Control of Fermi velocity in NaTiBrN (R3m) by biaxial strain in the (0001) plane

We determine the biaxial strain in the (0001) plane at which the Fermi velocity of NaTiBrN (R3m) reaches 1.452 ×10⁵ m/s to within 0.020 ×10⁵ m/s, using PBEsol calculations in GPAW 26.7.0. Runs are available exclusively at -1.5, 0, +1.5 and +3 %, and no intermediate settings were examined.

A first run is performed at 0 % and gives 1.606 ×10⁵ m/s. This exceeds the target, and a single run does not indicate the direction of change, so a second run is performed at -1.5 %, giving 1.758 ×10⁵ m/s. A linear estimate from the two latest runs gives approximately +1.5 %. Running at the nearest available setting, +1.5 %, yields 1.519 ×10⁵ m/s. From a linear estimate through the last two points, the target should lie at roughly +2.3 %. At +3 %, the closest available setting, we obtain 1.451 ×10⁵ m/s. Agreement with 1.452 ×10⁵ m/s is thus achieved within the tolerance, concluding the search after four runs.